A band gap of 2.71 eV, within 0.02 eV, is targeted for Ga2O3 (R-3m) by varying the pressure. All runs were made in the unnamed plane-wave code with PBEsol. Runs can only be performed at the following settings: 0, 0.3, 1.5, 3 and 5 GPa.

The initial run was done at 0 GPa and yields 2.85 eV. 1.5 GPa was taken next, giving 2.53 eV. This follows because the first run, made at an extreme setting, was too high, so only settings on one side were left.

A straight line through the last two runs reaches the target at about 0.66 GPa. The nearest available setting is 0.3 GPa, which gives 2.71 eV. The result is close enough to the target of 2.71 eV, and three runs were needed in total.

The table below lists every run mentioned above, in the sequence in which the runs were made.

| pressure (GPa) | band gap (eV) |
|---|---|
| 0 | 2.85 |
| 1.5 | 2.53 |
| 0.3 | 2.71 |